# Exercise: screening films with (11-20) faces for a chosen surface energy

I look among 8 films with (11-20) faces for one with a surface energy of 0.60 J/m², within 0.04 J/m². Each candidate is calculated separately with PET-OMAD-S in UPET 0.3.1. Here is the mean nearest-neighbour distance of each candidate, as known from previous calculations.

```json
[
  {"candidate": "AlIn2Sb2As(11-20)", "crystal structure": "P3m1", "film": "9.0 Å", "mean nearest-neighbour distance (Å)": 2.65},
  {"candidate": "InAlN2(11-20)", "crystal structure": "P3m1", "film": "9.8 Å", "mean nearest-neighbour distance (Å)": 1.92},
  {"candidate": "MgS(11-20)", "crystal structure": "wurtzite", "film": "18.1 Å", "mean nearest-neighbour distance (Å)": 2.42},
  {"candidate": "Ti4Al2CN(11-20)", "crystal structure": "P-3m1", "film": "6.1 Å", "mean nearest-neighbour distance (Å)": 2.16},
  {"candidate": "In3Au2Sn(11-20)", "crystal structure": "R3m", "film": "9.3 Å", "mean nearest-neighbour distance (Å)": 2.80},
  {"candidate": "SnPb4Se5(11-20)", "crystal structure": "R-3m", "film": "4.3 Å", "mean nearest-neighbour distance (Å)": 2.80},
  {"candidate": "CuAuSn2(11-20)", "crystal structure": "P312", "film": "3.7 Å", "mean nearest-neighbour distance (Å)": 2.62},
  {"candidate": "AlGa2Sb2P(11-20)", "crystal structure": "P3m1", "film": "8.4 Å", "mean nearest-neighbour distance (Å)": 2.49}
]
```

To pick candidates, I rely on what earlier results show for films with (11-20) faces: those with a larger mean nearest-neighbour distance mostly have a lower surface energy.

I begin the search with InAlN2(11-20) and obtain 1.45 J/m².

This is too high, so I take a crystal with a larger mean nearest-neighbour distance next: Ti4Al2CN(11-20), whose mean nearest-neighbour distance is 2.16 Å. It gives 2.45 J/m².

This does not follow the rule of thumb: the result for Ti4Al2CN(11-20) is further from the target. So mean nearest-neighbour distance is not everything, and the search goes on. Since the value is too high, I move to In3Au2Sn(11-20), whose mean nearest-neighbour distance is larger at 2.80 Å. The result is 0.64 J/m².

I have found my crystal. In3Au2Sn(11-20) comes to 0.64 J/m², after three runs in total.